Which of 10 crystals that contain copper has a density of 6.68 g/cm³, within 0.20 g/cm³? The density was calculated for one candidate at a time with PET-OMat-S in UPET. For every candidate, the mean atomic mass is known beforehand and given below.

| candidate | structure | mean atomic mass (u) |
|---|---|---|
| CuAg | Pmmn | 86 |
| ZnCuH3 | cubic perovskite | 26 |
| Fe5Co6CuPt2 | P4mm | 78 |
| Cu2AgSn | Ama2 | 88 |
| Mn9Cu3C2N | P-3m1 | 48 |
| CoCuAg | Imm2 | 77 |
| Ta2CuRu | P4/mmm | 132 |
| MnAlCu2 | Heusler | 52 |
| Co2NiCu | Pmm2 | 60 |
| NiCu2Sn | Pmmn | 76 |

Among crystals that contain copper, a higher mean atomic mass has in earlier results mostly gone together with a higher density, and the search makes use of this.

The value obtained for Cu2AgSn, the starting candidate, is 9.02 g/cm³. The next candidate is MnAlCu2, selected for its lower mean atomic mass of 52 u, since the previous value was too high. Its result is 6.68 g/cm³. This is the crystal that was looked for, and the search concludes after two runs.